In this example we had 11 crystals that contain oxygen and wanted to find one with a density of 7.1 g/cm³, within 0.2 g/cm³. We calculated the density with vdW-DF-cx in VASP 6.6.1, one candidate at a time. The table below lists the mean atomic mass of each candidate, which was already known before the search.

| candidate | mean atomic mass (u) |
|---|---|
| BPO4 (I-4) | 18 |
| TiO (WC type) | 32 |
| Ca3PbO (Pm-3m) | 69 |
| RhO2 (fluorite) | 45 |
| TiO2 (P4_2/mnm) | 27 |
| SnO2 (rutile) | 50 |
| SiO2 (P6_422) | 20 |
| CoO (WC type) | 37 |
| NiO (rock salt) | 37 |
| FeO (rock salt) | 36 |
| BaO2 (I4/mmm) | 56 |

Our choice was guided by earlier results for crystals that contain oxygen. In those, a higher mean atomic mass had mostly come with a higher density.

1. We began with FeO and obtained a density of 6.2 g/cm³.
2. The result was below the target. We therefore picked RhO2, with a higher mean atomic mass of 45 u, and got 7.8 g/cm³.
3. Too high. We moved to a crystal with a lower mean atomic mass and chose CoO, at 37 u. Its result was 6.9 g/cm³.

The value lay within the tolerance, so this crystal was the one, and the search was complete after three runs.